To find the pressure at which HgTe (zinc blende) has a density of 7.5 g/cm³ (within 0.1 g/cm³), I did a series of r2SCAN-L runs with VASP 6.6.1. Bear in mind that the only settings available for runs are 0, 1, 2 and 4 GPa.

Starting at 1 GPa, I obtained 7.7 g/cm³. So far the value had come out too high. As pressure raises the density, the sensible next step was 0 GPa, and that run gave 7.5 g/cm³. That falls within the tolerance, so no further runs were needed.